Problem: at which share of Sc replaced by Ga does the longitudinal speed of sound of Sc3AlN4 (C2/m) reach 8.209 km/s, to within 0.050 km/s? We answer this with PBE calculations in the unnamed code. Keep in mind that calculations are available only at 0, 33.3, 66.7 and 100 %, so the answer has to be one of these settings.

The calculation at 33.3 % comes out at 8.653 km/s.

This is too high, and one run does not tell us which way to go. A second run at 66.7 % gives 8.211 km/s. This meets the target of 8.209 km/s within the tolerance, so no further runs are needed.